**Identifying a crystal with a set bulk modulus among crystals that contain copper**

The aim is a bulk modulus of 112 GPa (within 3 GPa) among 9 crystals that contain copper. PET-OMat-S calculations in UPET treat one candidate at a time.

For each candidate, the volume per atom from earlier calculations is shown below.

\begin{tabular}{lrr}
\hline
candidate & structure & volume per atom (Å³) \\
\hline
TiCuAg2 & P3m1 & 16.201 \\
KEuCu5Pd5 & Cmm2 & 17.447 \\
Ti4Al3CoCu8 & P4/mmm & 13.593 \\
AlCuSn & Ima2 & 18.125 \\
Al3Cu2Rh & P4/mmm & 13.379 \\
ZnCuS2 & C2/m & 17.065 \\
CuAg3Pd2Sn2 & Pm & 17.453 \\
Al3CoCu2 & P4/mmm & 12.660 \\
Co9CuAg2 & Pm & 12.121 \\
\hline
\end{tabular}

Guided by earlier results for crystals that contain copper, in which a larger volume per atom mostly accompanies a lower bulk modulus, the search picks candidates accordingly.

Starting with ZnCuS2 yields 63 GPa.

Since the value is too low, Al3Cu2Rh is tried next, having a smaller volume per atom of 13.379 Å³. It yields 138 GPa.

Next is TiCuAg2, whose volume per atom of 16.201 Å³ is larger. Its result is 100 GPa.

A smaller volume per atom is needed, and Ti4Al3CoCu8 (13.593 Å³) is calculated next, returning 127 GPa.

The search concluded without a match. Based on the results obtained and the rule guiding the selection, the desired crystal should have a volume per atom between 13.593 Å³ and 16.201 Å³, yet none of the remaining untried candidates falls within this range. The closest computed value, 100 GPa, was found for TiCuAg2.